Locating a crystal with a specified density among crystals that contain carbon

Target: a density of 13.306 g/cm³, within 0.400 g/cm³, among 9 crystals that contain carbon. Candidates are calculated sequentially with r2SCAN in the unnamed code.

The mean atomic mass of each candidate is already known and is listed below.

```
candidate          mean atomic mass (u)
LaCO (C2/m)                       55.64
SiSnC2 (Cm)                       42.70
Hf2CN (R-3m)                      95.75
ZrHfCN (R3m)                      73.93
CaC2 (P4_2/mnm)                   21.37
TaMoCO (P3m1)                     76.23
MoSiC (I4mm)                      45.35
Si3Ge4SnC8 (Fmm2)                 36.85
Si7C (Pmm2)                       26.08
```

In earlier results for crystals that contain carbon, crystals whose mean atomic mass is higher mostly have a density that is higher as well. This trend steers the search. The search starts with SiSnC2. Its density comes out at 5.502 g/cm³. The last result is short of the target, so the search moves to Hf2CN, which has a higher mean atomic mass (95.75 u). It returns 13.183 g/cm³. This is the crystal the search was looking for, so it ends here.